At which strain along [11-20] under uniaxial stress does GaInN2 (P3m1) reach a density of 6.26 g/cm³, within 0.01 g/cm³? We determine this by PBE calculations with VASP 6.6.1. Keep in mind that calculations are possible at 0, +1, +2 and +3 % and at no other settings.

Run 1 is made at 0 %. Result: 6.35 g/cm³. Known from physics: stretching a crystal usually lowers its density. With the current value too high, the search moves to +1 % and obtains 6.32 g/cm³. From a linear estimate through the two most recent runs, the target should lie at about +3.0 %. The next run is at +3 %, the nearest available setting, and gives 6.26 g/cm³. Since this value is within the tolerance, we stop here, after three runs.